### Candidates for a target shear modulus among crystals that contain lutetium

Which of 9 crystals that contain lutetium has a shear modulus of 75.3 GPa within 3.0 GPa? Candidates are calculated one at a time with SevenNet-l3i5 in SevenNet 0.13.0.

Candidate mean nearest-neighbour distances from earlier calculations are tabulated below.

```json
[
  {"candidate": "LuZrPt4", "structure": "C2/m", "mean nearest-neighbour distance (Å)": 2.8668},
  {"candidate": "LuAl3O6", "structure": "R3", "mean nearest-neighbour distance (Å)": 1.9123},
  {"candidate": "Lu3TaO7", "structure": "Cmmm", "mean nearest-neighbour distance (Å)": 2.0792},
  {"candidate": "Ce2LuYO6", "structure": "P3m1", "mean nearest-neighbour distance (Å)": 2.3028},
  {"candidate": "Li2Lu", "structure": "cubic Laves", "mean nearest-neighbour distance (Å)": 3.0294},
  {"candidate": "LaLuF6", "structure": "P2/m", "mean nearest-neighbour distance (Å)": 2.2704},
  {"candidate": "CsLuSeS", "structure": "P2/m", "mean nearest-neighbour distance (Å)": 2.9566},
  {"candidate": "LuAl4In3O12", "structure": "R3", "mean nearest-neighbour distance (Å)": 1.9496},
  {"candidate": "LuMgScGe2", "structure": "Cmmm", "mean nearest-neighbour distance (Å)": 2.7107}
]
```

Guide for crystals that contain lutetium: a larger mean nearest-neighbour distance mostly means a lower shear modulus, according to earlier results.

Starting with Li2Lu, the calculated shear modulus is 13.2 GPa.

The last value is too low. Moving to a smaller mean nearest-neighbour distance, the next candidate is Lu3TaO7, with 2.0792 Å. It gives 90.7 GPa.

From a straight line through the two latest results, the target corresponds to a mean nearest-neighbour distance of about 2.2680 Å. The next candidate is LaLuF6, at 2.2704 Å, with a result of 31.5 GPa.

Search closed without a match. The results so far and the search rule place the wanted crystal at a mean nearest-neighbour distance between 2.0792 Å and 2.2704 Å. None of the untried candidates falls in that interval. Closest result: Lu3TaO7, at 90.7 GPa.